Searching among sheets that contain chlorine for a given ionisation energy

Candidates from a set of 8 sheets that contain chlorine are calculated in turn, with LDA in SIESTA 5.4.2, until one has an ionisation energy within 0.06 eV of 6.46 eV. Relaxation of the structures was done separately, with PBE+D3(BJ), before the present calculations.

Earlier calculations provide the following band gap for the candidates.

| candidate | form | band gap (eV) |
|---|---|---|
| ZrCl2 | 2 layers | 0.9 |
| Zr2TiSnN4Cl4 | single layer | 1.3 |
| MgZnCl4 | single layer | 5.0 |
| CuTe2Cl | 2 layers | 0.6 |
| Re3Se4Cl | single layer | 1.2 |
| NbS2Cl2 | 2 layers | 1.4 |
| Re3S4Cl | 2 layers | 1.3 |
| Li2ReCl6 | single layer | 0.8 |

In earlier results for sheets that contain chlorine, the band gap and the ionisation energy mostly rise together: a larger band gap comes with a higher ionisation energy. The search uses this.

Zr2TiSnN4Cl4 is calculated first and gives an ionisation energy of 6.82 eV. Since the value is too high, the search moves to a smaller band gap. ZrCl2, with 0.9 eV, gives 4.18 eV. A linear estimate places the target at a band gap of about 1.2 eV. Among those not yet calculated, Re3Se4Cl comes closest with 1.2 eV. It yields 6.47 eV. This is the crystal sought. The search ends after three runs.